This memo tracks a search: for In3SbAsP (Cm), what biaxial strain in the (001) plane brings the volume per atom to 31.4 Å³ within 0.1 Å³? Each run uses PBE in VASP 6.6.1. The settings available for runs are 0, +0.75, +1.5 and +2.25 %, and only those.

Starting point: +0.75 %, which gives 30.9 Å³.
So far the result is too low. We know that stretching a crystal usually gives it more volume, so that points to +1.5 % as the next setting. It gives 31.1 Å³.
From the last two runs, a linear estimate lands at about +2.62 %. The closest setting we can use is +2.25 %. Result: 31.4 Å³.
Close enough to the target of 31.4 Å³, so we are done after three runs.

To keep things easy to follow, all runs so far are collected below in the order they were done.

| strain (%) | volume per atom (Å³) |
|---|---|
| 0.75 | 30.9 |
| 1.5 | 31.1 |
| 2.25 | 31.4 |